Identification of a crystal with a given mean nearest-neighbour distance among crystals that contain titanium

The target is a mean nearest-neighbour distance of 2.705 Å, with a tolerance of 0.030 Å, and the candidates are 14 crystals that contain titanium. Their mean nearest-neighbour distance is calculated individually with LDA in SIESTA.

The mean atomic mass of each candidate is already known and is listed in the following table.

| candidate | structure | mean atomic mass (u) |
|---|---|---|
| Sr2TiIrO6 | P4/mmm | 51.1 |
| Ti3W5 | Im-3m | 132.9 |
| Ba2TiRuO6 | Pmm2 | 52.0 |
| Ti2Pb2P3F3 | Pmmm | 66.0 |
| Ti3Co3Si2Ge | P-6 | 49.9 |
| HfTiSi3Ge | C2 | 63.9 |
| TiAlIr2 | P4/mmm | 114.8 |
| ZrTi2NbSi8 | Pmm2 | 42.0 |
| TiAg | P-3m1 | 77.9 |
| Ti2CuSb3 | P-4m2 | 87.4 |
| Hf2Ti3N5 | I4/mmm | 57.1 |
| Ti2SN2 | Cmc2_1 | 31.2 |
| TiVC2 | R-3m | 30.7 |
| TiZnCu2Se2S2 | Fmm2 | 57.8 |

Within crystals that contain titanium, those with a higher mean atomic mass have in earlier results mostly shown a larger mean nearest-neighbour distance. The next candidate is chosen with this in mind.

The first calculation, for TiAlIr2, yields a mean nearest-neighbour distance of 2.636 Å. Too low a result calls for a higher mean atomic mass. The candidate Ti3W5, at 132.9 u, gives 2.702 Å. With this result the search among the crystals is complete, after two runs.